Matching a wanted ionisation energy within films with (110) faces

This search looks for a crystal with an ionisation energy of 6.189 eV, within 0.100 eV, among 14 films with (110) faces. Each candidate in turn gets an HSE06 calculation in VASP. A relaxation with PBEsol precedes these calculations and supplies the crystal structures.

The following table lists the band gap for each candidate, taken from earlier calculations.

| candidate | crystal structure | film | band gap (eV) |
|---|---|---|---|
| GaSb(110) | zinc blende | 10.8 Å | 1.07 |
| BaSrTe2(110) | – | 9 Å, Ba at the surface | 2.26 |
| Al5B2N7(110) | – | 11 Å, B at the surface | 2.48 |
| ZnTe(110) | zinc blende | 10.7 Å | 2.55 |
| CdS(110) | zinc blende | 10.3 Å | 2.63 |
| Sc2Si2O7(110) | C2/m | 15.2 Å | 6.13 |
| MgO(110) | rock salt | 22.3 Å | 3.55 |
| Ba2PtH6(110) | Cmce | 5.4 Å | 2.94 |
| Pb4Se3S(110) | P4/mmm | 9.1 Å | 1.26 |
| Cu5Br2Cl3(110) | – | 9 Å, Br at the surface | 2.56 |
| RbI(110) | CsCl type | 9.2 Å | 4.10 |
| SnS(110) | rock salt | 8.1 Å | 1.31 |
| VGaS4(110) | Cmcm | 16.9 Å | 1.50 |
| Si3SeO5(110) | – | 11 Å, Se at the surface | 3.71 |

The choice follows a trend in earlier results for films with (110) faces: where the band gap is larger, the ionisation energy is mostly higher as well.

The first candidate is CdS(110), with an ionisation energy of 6.582 eV.

To bring the result down toward the target, we choose a smaller band gap: BaSrTe2(110) with 2.26 eV, giving 4.379 eV.

We next calculate Cu5Br2Cl3(110), whose band gap of 2.56 eV lies nearest to the estimate of about 2.56 eV from a straight line through the last two results. It gives 6.235 eV.

This crystal matches the target of 6.189 eV, so no further candidate is needed.